I want to find the pressure at which the lattice parameter c of YNbO4 (P-4m2) reaches 5.2759 Å, within 0.0040 Å, using LDA calculations in VASP 6.6.1. For this, I am restricted to runs at 0, 1.5, 3 and 6 GPa.

First setting tried: 1.5 GPa. Result: 5.2596 Å.

So far the result is too low. I know that pressure usually shortens the lattice parameters, so the next setting to try was 0 GPa. It gave 5.2785 Å. This is within tolerance, so the search ends after two runs.